## Screening crystals of space group R3m for a target bulk modulus

Target: a bulk modulus of 181.82 GPa, within 6.00 GPa, among 14 crystals of space group R3m. Each candidate is calculated in turn with PBEsol in the unnamed plane-wave code.

Earlier calculations provide the mean nearest-neighbour distances below for the candidates.

```
candidate   mean nearest-neighbour distance (Å)
B7Sb2As2P3                                 2.03
AlGa3InN5                                  1.94
Al5Sb4As                                   2.60
HfNbC                                      2.20
VWCS                                       2.18
Li4Ag2PbBi                                 2.86
Al3In2AsP4                                 2.40
Nb3CN                                      2.17
Al2TeC                                     2.14
CuGePS                                     2.22
AlInCdO4                                   1.99
Zn2Cd2SeS3                                 2.42
Sc3GaInN5                                  2.21
ScInCdO4                                   2.10
```

In crystals of space group R3m, earlier results link a larger mean nearest-neighbour distance mostly to a lower bulk modulus. This trend guides which candidate comes next. First, Nb3CN is calculated: 268.90 GPa. The value is above the target. A candidate with a larger mean nearest-neighbour distance, Al3In2AsP4 at 2.40 Å, gives 75.13 GPa. Linear estimation from the last two results suggests a mean nearest-neighbour distance near 2.27 Å. Among the remaining crystals, CuGePS with 2.22 Å is closest and gives 88.40 GPa. Too low, so we move to a smaller mean nearest-neighbour distance: HfNbC, with 2.20 Å, gives 183.03 GPa. This is within tolerance of the target, 181.82 GPa, so this crystal is the one sought. The search took four runs.